Searching crystals that contain strontium for a given Debye temperature

Here the aim is to find, among 11 crystals that contain strontium, one with a Debye temperature of 482.3 K, within 20.0 K. The calculations use PBEsol in the unnamed plane-wave code and cover one candidate at a time.

For each candidate, the mean nearest-neighbour distance is already known from earlier calculations. The following table gives these values.

```
candidate   structure  mean nearest-neighbour distance (Å)
SrBi2O6         P-31m                                2.167
SrLi2CdSb2     Pmc2_1                                2.901
SrTi2SnO6      P4/mmm                                2.107
BaSrHf2O6        Amm2                                2.227
SrCdSi          P-6m2                                2.856
Sr3Si2P4         C2/c                                2.508
Sr3Zr2RuO9      P-3m1                                2.169
Sr2MnAlO5F       Pmmm                                2.034
SrCa7           P-6m2                                3.867
SrRhGe3          I4mm                                2.594
Sr2CdSe2F2      P-4m2                                2.543
```

Among crystals that contain strontium, the mean nearest-neighbour distance and the Debye temperature mostly move in opposite directions. So a larger mean nearest-neighbour distance points to a lower Debye temperature. This guides the next choice.

The first candidate is Sr2CdSe2F2. Its Debye temperature comes out as 273.6 K. The result is too low. The next candidate is Sr2MnAlO5F, with a smaller mean nearest-neighbour distance of 2.034 Å. It gives 680.2 K. A straight line through the last two results puts the target at a mean nearest-neighbour distance of about 2.282 Å. Of the candidates left, BaSrHf2O6 comes nearest, at 2.227 Å. It gives 473.1 K. The result for BaSrHf2O6 is 473.1 K. This meets the target.